The question here is at which pressure the mean nearest-neighbour distance of AlInO3 (cubic perovskite) reaches 1.980 Å, within 0.001 Å, and we answer it with PBE calculations in Quantum ESPRESSO. Now, runs can be done at 0, 3, 6 and 9 GPa, but not at any other setting.

Beginning at 0 GPa, the result is 2.010 Å. The value so far is too high, and since pressure usually brings the atoms closer together, the next setting to try is 3 GPa, which gives 1.999 Å. From the last two runs, a straight line suggests about 8.2 GPa. So 9 GPa is next, being the nearest we have, and it comes out at 1.980 Å. That is close enough, and with three runs made the search is finished.